### Searching crystals of space group P-4m2 for a target band gap

Among 10 crystals of space group P-4m2, we searched for one with a band gap of 0.80 eV, within 0.10 eV, calculating the band gap with PBE in SIESTA for one candidate at a time.

Prior calculations supplied the formation energy for the candidates, which is tabulated as follows.

```
candidate     formation energy (eV/atom)
Mn2Co3Ni3                         -0.003
Ba3Hf3Al2As2                       0.075
Sc2Ni3Ru3C2                       -0.306
Cs2Pb2Br3Cl3                      -1.629
Cs2Ba2Br3Cl3                      -2.397
Mn3Ga2Fe3C2                       -0.098
ZrHfS4                            -1.494
TaAlO4                            -2.778
Na2MnZnAs2                        -0.435
Y3Si2F                            -1.198
```

Among crystals of space group P-4m2, a higher formation energy had mostly gone with a smaller band gap in earlier results, and this was used to select the next candidate.

We began with Na2MnZnAs2, which gave 0.55 eV.

The value lay below the target, and the search moved to a lower formation energy. The candidate Y3Si2F, with a formation energy of -1.198 eV/atom, gave 0.00 eV.

Contrary to the guiding tendency, the result for Y3Si2F moved away from the target. Factors other than the formation energy evidently played a role, and the search continued. As the result was too low, ZrHfS4 followed, with a lower formation energy of -1.494 eV/atom. It gave 0.79 eV.

This crystal was accordingly the one sought, and no further candidates were examined after three runs.